The search ran over 16 crystals of three elements, looking for a maximum zone-centre phonon frequency without LO shift of 158 cm⁻¹ within 30 cm⁻¹. Candidates were calculated one after another with r2SCAN in VASP.

The table below gave the mean nearest-neighbour distance for every candidate, taken from earlier calculations.

```
candidate          mean nearest-neighbour distance (Å)
ScIn5N6 (P-4m2)                                  2.152
LuZrHf2 (Pmm2)                                   3.172
TiNbRu2 (Heusler)                                2.699
Y2Sc3N5 (Immm)                                   2.298
SrAlSn (P6_3/mmc)                                2.949
Ru2SiAs (Heusler)                                2.593
Rb2MnF6 (Fm-3m)                                  2.080
AlBN2 (R3m)                                      1.643
HfGeO4 (Cmmm)                                    1.935
Al4PN3 (P-43m)                                   1.990
InCuPt2 (P4/mmm)                                 2.768
MgSO4 (Cmcm)                                     1.558
Cd2SeS (P-6m2)                                   2.788
Ag2BrCl (P4/mmm)                                 2.824
MgGeN2 (R3m)                                     1.874
TaNbP2 (Imm2)                                    2.531
```

The choice was guided by earlier results for crystals of three elements, where those with a larger mean nearest-neighbour distance mostly had a lower maximum zone-centre phonon frequency without LO shift.

The search began with MgGeN2, at 837 cm⁻¹.

The value was too high. Next came Ag2BrCl, a crystal with a larger mean nearest-neighbour distance (2.824 Å), and it gave 158 cm⁻¹.

That result met the target, and we were done after two runs.